Target: a maximum zone-centre phonon frequency without LO shift of 666.5 cm⁻¹ within 20.0 cm⁻¹, among 13 crystals that contain boron. Each candidate is calculated in turn with PBEsol in VASP.

Earlier calculations give the bulk modulus of each candidate:

| candidate | bulk modulus (GPa) |
|---|---|
| B2SeC (I-42d) | 199.6 |
| AlBAsN (Pmc2_1) | 149.7 |
| CoB (Pnma) | 331.8 |
| ZrB (rock salt) | 169.9 |
| In2BAsP2 (P3m1) | 72.2 |
| AlB3P4 (Amm2) | 132.7 |
| AlGaB2P4 (P-42m) | 116.0 |
| LiAgB2Te4 (I-4) | 55.1 |
| Al3BN4 (P-43m) | 232.0 |
| Al2BSbP2 (P3m1) | 89.3 |
| B4SbAsP2 (Pmm2) | 142.5 |
| B4PN3 (Pm) | 287.6 |
| B5SbAs2P2 (Imm2) | 142.5 |

The search is guided by earlier results for crystals that contain boron: where the bulk modulus is higher, the maximum zone-centre phonon frequency without LO shift is mostly higher as well.

1. Starting with AlBAsN: maximum zone-centre phonon frequency without LO shift 881.4 cm⁻¹.
2. The value is above the target, so the next candidate has a lower bulk modulus. This is LiAgB2Te4 (55.1 GPa), which gives 539.8 cm⁻¹.
3. A straight line through the last two results gives a bulk modulus of about 90.2 GPa. The nearest candidate left, Al2BSbP2 with 89.3 GPa, gives 672.2 cm⁻¹.

This crystal is the one looked for, and the search ends here.